At which strain along [0001] under uniaxial stress does the density of LaLuO3 (P3m1) reach 8.35 g/cm³, to within 0.01 g/cm³? We answer this with SevenNet-l3i5+D3(BJ) calculations in SevenNet 0.13.0. Keep in mind that runs can be done only at -1.6, -0.8, 0, +0.8 and +1.6 %.

The first run, at +0.8 %, gives 8.32 g/cm³. The current result is too low. We know that stretching a crystal usually lowers its density, so we move to -0.8 %, and the value there is 8.39 g/cm³. A straight line through the last two runs reaches the target at about +0.11 %. The nearest available setting is 0 %, which gives 8.35 g/cm³. This meets the target of 8.35 g/cm³ within the tolerance, so no further runs are needed. In total the search took three runs.